# A crystal with the target product of resistivity and mean free path among crystals that contain cobalt

This section describes how I searched 14 crystals that contain cobalt for a product of resistivity and mean free path of 6.959 ×10⁻¹⁶ Ω m² (within 0.300 ×10⁻¹⁶ Ω m²), computing the product of resistivity and mean free path for each candidate in turn with PBEsol in VASP 6.6.1.

The table below gives the volume per atom of every candidate, taken from earlier calculations.

| candidate | volume per atom (Å³) |
|---|---|
| FeCo2Pt (P-6m2) | 12.080 |
| FeCo2Ni (P-6m2) | 10.540 |
| AlCoIrW (P4mm) | 13.046 |
| FeCoPt (P3m1) | 12.582 |
| MnFeCoNi (P3m1) | 10.160 |
| CoCu (P3m1) | 10.854 |
| AlCoCu2 (R-3m) | 11.989 |
| CoNi2Cu (R-3m) | 10.596 |
| NbCo2Mo (P4mm) | 13.273 |
| TaAlCoPt (P4mm) | 13.672 |
| AlCoAg2 (P3m1) | 14.572 |
| CoCu2Pt (Pmmm) | 12.229 |
| LaCo2B2 (I4/mmm) | 12.808 |
| Co3Pd (P-6m2) | 11.590 |

In earlier results for crystals that contain cobalt, the ones whose volume per atom is larger mostly have a product of resistivity and mean free path that is larger. This trend, which I apply only within crystals that contain cobalt, guided the choice.

The first candidate is CoNi2Cu, whose product of resistivity and mean free path comes out as 5.809 ×10⁻¹⁶ Ω m². To raise the result, I turned to Co3Pd, which has a larger volume per atom of 11.590 Å³. Its result is 6.942 ×10⁻¹⁶ Ω m². That is within the tolerance of the target, and I stopped the search at this crystal.